Using PBEsol in VASP 6.6.1, we will search for the biaxial strain in the (0001) plane at which the in-plane stress of BaSr3F8 (R-3m) comes to 0.857 GPa, allowing a deviation of 0.100 GPa. Keep in mind that runs can only be done at the following settings: -1, -0.5, +0.5 and +1 %.

Starting at +1 %, the result is 1.083 GPa. So far the value is too high. Since more stretching needs more tensile stress, the next setting should lie on the side this points to, so we try −0.5 %. It gives −0.574 GPa.

The runs at −0.5 % and +1 % enclose the target, so we try +0.5 % between them. The result is 0.550 GPa. The search ends without a match. The target of 0.857 GPa lies between the results for +0.5 % and +1 %, which are neighbouring settings, but neither result is within the tolerance. The closer one is +1 %, with 1.083 GPa. A straight line between the two results reaches the target at about +0.79 %.